# A crystal with the wanted surface energy, picked from films that contain gold

Task: among 11 films that contain gold, find one with a surface energy of 1.043 J/m² to within 0.020 J/m². Candidates are calculated one after another with EAM in LAMMPS.

From earlier calculations we already know the mean nearest-neighbour distance for every candidate. Here they are:

<table>
<tr><th>candidate</th><th>crystal structure</th><th>film</th><th>mean nearest-neighbour distance (Å)</th></tr>
<tr><td>Co3Au(111)</td><td>Cu3Au type</td><td>6.3 Å</td><td>2.5594</td></tr>
<tr><td>Au3Pd(100)</td><td>C2/m</td><td>9.4 Å</td><td>2.7737</td></tr>
<tr><td>Ag5Au4(110)</td><td>I4/mmm</td><td>6.1 Å</td><td>2.7933</td></tr>
<tr><td>AgAu2(11-20)</td><td>P-3m1</td><td>5.8 Å</td><td>2.7372</td></tr>
<tr><td>CuAu(110)</td><td>P4/mmm</td><td>8.2 Å</td><td>2.6248</td></tr>
<tr><td>AgAu(11-20)</td><td>R-3m</td><td>8.6 Å</td><td>2.7533</td></tr>
<tr><td>CuAu2(0001)</td><td>P-3m1</td><td>13.3 Å</td><td>2.6166</td></tr>
<tr><td>Ag8Au(100)</td><td>I4/mmm</td><td>17.2 Å</td><td>2.8392</td></tr>
<tr><td>CoCuAuPt(110)</td><td>Pmm2</td><td>4.4 Å</td><td>2.5518</td></tr>
<tr><td>Ag3Au(11-20)</td><td>R-3m</td><td>8.8 Å</td><td>2.7820</td></tr>
<tr><td>Cu3Au(11-20)</td><td>R-3m</td><td>6.7 Å</td><td>2.5202</td></tr>
</table>

For films that contain gold, past results show mean nearest-neighbour distance and surface energy mostly moving in opposite directions: a larger mean nearest-neighbour distance, a lower surface energy. That steers the search.

The first run is Ag3Au(11-20), giving 1.097 J/m². The last result is above the target, so the search moves to a larger mean nearest-neighbour distance. Ag5Au4(110), with 2.7933 Å, gives 1.213 J/m². The result for Ag5Au4(110) goes against the guide, so there is more at play than mean nearest-neighbour distance. We keep going. Since the value exceeds the target, the next candidate is Ag8Au(100), whose mean nearest-neighbour distance is larger at 2.8392 Å. Its result is 1.054 J/m². This is the crystal we were looking for, found after three runs.